HSE03 calculations in VASP 6.6.1 are used to find, among 12 crystals that contain iodine, one with a band gap of 4.653 eV. A result within 0.080 eV counts as a match. Candidates are calculated one by one. The geometries used here come from an earlier relaxation with PBE. Each candidate is listed below with its mean atomic mass, which is already known.

```
candidate,structure,mean atomic mass (u)
Cs5ICl4,P4/mmm,93
Tl5ICl4,P4/mmm,129
Li12IBr2Cl9,C2/m,29
Li4ICl3,R-3m,33
K5ICl4,P4/mmm,46
RbAgI2,P-3m1,112
Rb5ICl4,P4/mmm,70
Li12I2BrCl9,C2/m,31
Cs2GePbI6,P4/mmm,131
RbKIBr,P4/mmm,83
Na5ICl4,P4/mmm,38
Cs3IBr2,P-6m2,114
```

Among crystals that contain iodine, those with a higher mean atomic mass mostly have a smaller band gap. The search uses this as a guide. The search starts with Li12IBr2Cl9. The result is 5.391 eV. Too high. K5ICl4 is chosen next for its higher mean atomic mass of 46 u. The result is 4.596 eV. This crystal is the one sought. The search ends.